Among 11 crystals that contain vanadium, I searched for one with a density of states near the Fermi level of 0.67 states/eV per atom, within 0.02 states/eV per atom. The calculations used PBEsol in Quantum ESPRESSO, one candidate per run.

I looked up the mean nearest-neighbour distance for each candidate in earlier calculations. The table below lists them.

\begin{tabular}{lr}
\hline
candidate & mean nearest-neighbour distance (Å) \\
\hline
VMoO5 (I4mm) & 1.8038 \\
TaVRe (Imma) & 2.6608 \\
NaVO2 (R-3m) & 2.1071 \\
NbVS4 (I-4m2) & 2.3692 \\
Ti2NbVN4 (R3m) & 2.0877 \\
NbVO4 (P-4m2) & 1.9613 \\
VWO5 (I4mm) & 1.8116 \\
Ti2VMoN2 (Imm2) & 1.9857 \\
La2VPtO6 (P4/mmm) & 2.1210 \\
VSi3 (Pm-3n) & 2.4288 \\
ZrVSi2 (P2\_1/m) & 2.4949 \\
\hline
\end{tabular}

I went by a trend seen in earlier results for crystals that contain vanadium. Those with a larger mean nearest-neighbour distance mostly have a higher density of states near the Fermi level.

I started with VWO5, which gives 0.31 states/eV per atom. Too low, so I picked NbVS4, whose mean nearest-neighbour distance is larger at 2.3692 Å. Its result is 0.49 states/eV per atom. That is too low. So the next candidate has a larger mean nearest-neighbour distance: TaVRe, at 2.6608 Å. It gives 0.89 states/eV per atom. The last two results, on a straight line, reach the target at a mean nearest-neighbour distance near 2.5004 Å. Among the candidates left, ZrVSi2 is nearest with 2.4949 Å. It comes out at 0.63 states/eV per atom. The short answer is that the search found nothing. In total it took four runs. Based on what we computed and on the search rule, the mean nearest-neighbour distance we need lies between 2.4949 Å and 2.6608 Å. I went through the candidates we had not tried yet. None of them has a mean nearest-neighbour distance in that range. The best we got was 0.63 states/eV per atom, for ZrVSi2.